Using GFN1-xTB in tblite 0.8.0, runs on AlB5N6 (Cm) are made at several values of pressure until the minimum direct gap comes to 3.62 eV, within 0.02 eV. It should be recorded that runs were possible at 0, 4, 8 and 16 GPa and at no other settings.

A first calculation was made at 0 GPa. It gave 3.52 eV.

Since the first run already sat at the end of the range and fell short of the target, the only settings left to test are on the opposite side. Setting 4 GPa was taken next and gave 3.61 eV.

This meets the target of 3.62 eV: at 4 GPa, the result is 3.61 eV. The search took two runs.